Which of 11 crystals of space group R3m has a band gap of 2.116 eV, within 0.100 eV? To answer this, the band gap is calculated for one candidate at a time with HSE06@PBE in GPAW 26.7.0. The geometries come from an earlier relaxation with PBEsol. Each candidate's mean atomic mass, known beforehand, is given in the following table.

```
candidate,mean atomic mass (u)
ZnSiN2,30
MgAlIn3CdO8,45
Si3SnO8,28
ZnBeSe2,58
Mg2AsI,63
NbAg3Te3S,104
ZrSnS3,61
RbClO3,34
Zn3CdTeS3,67
CsSe3Cl,81
BaSrPI,96
```

Guided by earlier results for crystals of space group R3m, in which a higher mean atomic mass mostly came with a smaller band gap, the search picks its candidates accordingly.

First in line is RbClO3. Its calculated band gap is 6.781 eV. A higher mean atomic mass is needed after this high result, and BaSrPI, at 96 u, is calculated next, giving 2.137 eV. The result matches the target of 2.116 eV within the tolerance, so this is the crystal that was looked for.